Finding the pressure that gives Bi2Te3 (R-3m) a chosen volume per atom

At which pressure does the volume per atom of Bi2Te3 (R-3m) reach 31.793 Å³, within 0.080 Å³? Calculations with PBEsol in SIESTA answer this. For this question the available settings are 0, 1, 2 and 3 GPa, and the answer must be drawn from among them.

We begin at 1 GPa and obtain 32.387 Å³.

It helps here to recall that pressure lowers the volume per atom. The value obtained so far is too high, so the next run uses 2 GPa, on the side this indicates, and yields 31.813 Å³.

The target of 31.793 Å³ is thus met within the tolerance, and the search ends.